Screening crystals of space group I-4m2 for a given minimum direct gap

Among 8 crystals of space group I-4m2, which one comes to a minimum direct gap of 1.55 eV, within 0.04 eV? To find out, PBE calculations are run in VASP, one crystal at a time. Here are the volumes per atom of all candidates, taken from earlier calculations.

```
candidate,volume per atom (Å³)
Si6SnC7,11.2
Si2C3,9.5
Al2Ga3P5,20.9
Ga5As3P2,22.5
Al5SbAs2P2,23.6
Al2Ga3Sb5,30.1
Al2Ga3N5,11.3
Al2Ga3As5,23.7
```

Among crystals of space group I-4m2, a larger volume per atom has mostly gone with a smaller minimum direct gap in earlier results. The search uses this to pick candidates.

Candidate 1 is Si6SnC7. The calculation gives 1.10 eV. Too low, so a smaller volume per atom is wanted next. Si2C3, with 9.5 Å³, gives 1.58 eV. The result is within the tolerance. This is the crystal we were searching for.